Screening sheets that contain tantalum by density of states near the Fermi level

The aim is to find, among 12 sheets that contain tantalum, one whose density of states near the Fermi level is 0.48 states/eV per atom within 0.01 states/eV per atom. Candidates are done one at a time, with r2SCAN in the unnamed code. The table below gives the mean nearest-neighbour distance of each candidate, taken from earlier calculations.

```
candidate   mean nearest-neighbour distance (Å)
TaWMo2Se8                                 2.542
TiTaMo2Se8                                2.545
TaAsCl                                    2.588
Ta2W2MoS10                                2.418
TaWSe2S2                                  2.467
TaWTe3S                                   2.574
TaMo3S8                                   2.412
ZrTaMo2Se8                                2.569
TaSnS4                                    2.489
TaSeS                                     2.514
TaFeSe4                                   2.447
TaMoSe4                                   2.556
```

For sheets that contain tantalum, earlier results link mean nearest-neighbour distance and density of states near the Fermi level. A larger mean nearest-neighbour distance usually comes with a higher density of states near the Fermi level. The next candidate is chosen on this basis.

The first calculation, for TaWMo2Se8, gives 0.43 states/eV per atom. This is below the target. A candidate with a larger mean nearest-neighbour distance is needed, and ZrTaMo2Se8 (2.569 Å) is chosen. It gives 0.48 states/eV per atom. This is the crystal sought. The search took two runs.